The task is to determine the strain along [0001] under uniaxial stress that brings the density of GeSnC2 (R3m) to 5.98 g/cm³ ± 0.01 g/cm³, by calculations with PET-OMat-S in UPET. Calculations are available only at 0, +0.8, +1.6 and +2.4 %.

Starting at 0 %, the calculation returns 6.06 g/cm³.

The value so far is too high. Since stretching a crystal usually lowers its density, the next setting is +1.6 %. It gives 5.98 g/cm³.

The search ends here, after two runs. The result is within the tolerance.